Calculations with SevenNet-l3i5, run in SevenNet 0.13.0, are used here to find which of 11 crystals of space group Cm that contain phosphorus has a formation energy of −0.50 eV/atom, within a tolerance of 0.01 eV/atom, testing one candidate at a time.

Each candidate comes with a known mean atomic mass, as listed here.

| candidate | mean atomic mass (u) |
|---|---|
| TaNbV2P4 | 62.45 |
| Ga5SbAsPN2 | 60.43 |
| AlGa6As5P2 | 62.99 |
| Ga4In2As3P3 | 68.85 |
| In4As3P | 89.38 |
| Ga7SbAs2P4 | 63.11 |
| AlGaIn2P4 | 56.28 |
| Al4As3P | 45.46 |
| Al3Ga3As2P4 | 46.99 |
| AlGaIn3P5 | 59.60 |
| Ga4As3P | 66.83 |

Among crystals of space group Cm that contain phosphorus, a higher mean atomic mass has mostly gone together with a higher formation energy in earlier results, and the search makes use of this.

The first candidate is Ga4In2As3P3, whose formation energy comes out at −0.32 eV/atom. This is too high, so the next candidate should have a lower mean atomic mass: AlGaIn2P4, with 56.28 u. It gives −0.38 eV/atom. The last result lies above the target, which calls for a lower mean atomic mass. The candidate Al3Ga3As2P4, at 46.99 u, yields −0.50 eV/atom. This result is within the tolerance, and so this crystal is the answer to the search.